## A crystal with the wanted density among crystals that contain sulfur

You want to know which of 9 crystals that contain sulfur comes to a density of 6.6 g/cm³, give or take 0.1 g/cm³. I work through them one at a time with PET-OMAD-S in UPET.

The mean atomic mass is known for all candidates, as listed below.

```
candidate	structure	mean atomic mass (u)
Zr3HfS8	C222	59
Al4Te2SeS	Cm	59
Mg2ZnCdS4	P4mm	44
Zn3SO2	Imm2	43
PtSn3SeS7	R3m	71
Zn6TeS5	P31m	57
CdHg2SeS2	Cmc2_1	109
Pb3SeS2	I4/mmm	127
Ba2NiPtS6	P3m1	72
```

Earlier results for crystals that contain sulfur show that those with a higher mean atomic mass mostly have a higher density, and I use that to guide the choice.

1. The first candidate is Zr3HfS8, with a density of 4.3 g/cm³.
2. The value is too low. Next is CdHg2SeS2, with a higher mean atomic mass of 109 u, and it gives 6.9 g/cm³.
3. Too high, so I move to a lower mean atomic mass. Ba2NiPtS6 has 72 u and comes out at 5.5 g/cm³.

After three runs, the search ends without a match. The results so far and the rule behind the search point to a crystal with a mean atomic mass between 72 u and 109 u, but none of the untried candidates lies in that range. The closest value comes from CdHg2SeS2, at 6.9 g/cm³.